**Finding the biaxial strain in the (10-10) plane that gives LiBr (NiAs type) a chosen volume per atom**

Calculations with PBE, run in Quantum ESPRESSO, can tell us at which biaxial strain in the (10-10) plane the volume per atom of LiBr (NiAs type) comes to 20.2 Å³, within a tolerance of 0.1 Å³. The calculations can only be carried out at a fixed set of settings, namely -3, -2, -1 and 0 %.

Starting at 0 %, the calculation returns 20.8 Å³.

The value so far is too high. Since stretching a crystal usually gives it more volume, the next setting to try is -2 %, on the side this points to. It gives 20.3 Å³. The value now falls within the accepted range around the target, so the search is complete after two runs.